The strain along [0001] under uniaxial stress is varied until the uniaxial stress of Li3NbFe3O8 (R-3m) lies within 0.200 GPa of -1.954 GPa. The uniaxial stress is obtained with PET-OMat-S in UPET 0.3.1. Only the settings -1.5, -0.75, +0.75 and +1.5 % are available for calculation.

Run 1 is at +0.75 % and gives 0.942 GPa.

The last result was too high. The relevant physical fact is that more stretching needs more tensile stress. Accordingly, -1.5 % was chosen next. This run gave -1.819 GPa.

The target is met within the tolerance. The search ends with this run.